Aim of this experiment: find the pressure that brings the minimum direct gap of SrSnO3 (I4/mcm) to 5.026 eV (tolerance 0.020 eV). Method: r2SCAN0, as implemented in VASP 6.6.1. Structural relaxation was done beforehand, with HSE06. The runs can only be carried out at the following settings: 0, 1.5, 3 and 6 GPa.

We begin with 0 GPa, which yields 4.772 eV. The first run used a setting at one end of the available range, and its result came out too low. Only settings on one side are left to try, so the next run uses 1.5 GPa. It gives 4.898 eV. The last two runs, joined by a straight line, point to roughly 3.0 GPa. At 3 GPa, the nearest setting available, the result is 5.021 eV. The result is within the tolerance, which completes the search. In total we made three runs.

The following table summarises the runs in the sequence in which they were performed.

```
pressure (GPa),minimum direct gap (eV)
0,4.772
1.5,4.898
3,5.021
```